The goal is to find the biaxial strain in the (001) plane at which the band gap of Cs2PbCl6 (Fm-3m) comes to 1.224 eV, give or take 0.020 eV. The tool for this is PBEsol+D3(BJ), run in PySCF 2.15.1. The atomic positions and cells come from an earlier relaxation with PBEsol. The calculations could be run only at -2.4, -1.2, 0, +1.2 and +2.4 %.

The first run, at 0 %, gives 1.260 eV. The result lies above the target. A second run, at -2.4 %, is needed to find the direction. It yields 1.086 eV. The target lies between the results at -2.4 % and 0 %. So the next run is at -1.2 %, between the two. It gives 1.175 eV. The target of 1.224 eV sits between two neighbouring settings, -1.2 % and 0 %. Both results stay outside the tolerance. So the search ends without a hit. The closest result belongs to 0 %: 1.260 eV. A straight line between the two points meets the target at about -0.5 %.